### Finding the biaxial strain in the (100) plane that gives Zr2Hf3N5 (Immm) a target volume per atom

We want the biaxial strain in the (100) plane at which Zr2Hf3N5 (Immm) has a volume per atom of 11.65 Å³, to within 0.03 Å³. The runs use PET-OMAD-S in UPET. The available settings are -2, -1, 0, +1 and +2 %. There are no runs at any other setting.

The first run is at -2 % and gives 11.24 Å³. The value so far is too low. Since stretching a crystal usually gives it more volume, the next setting to try is 0 %, on the side that this points to. It gives 11.53 Å³. A linear estimate from the last two runs gives about +0.8 %. The closest available setting is +1 %, and it gives 11.67 Å³. That is within the tolerance, so the search stops here.

For reference, the runs just described, in the order they were carried out:

| strain (%) | volume per atom (Å³) |
|---|---|
| -2 | 11.24 |
| 0 | 11.53 |
| 1 | 11.67 |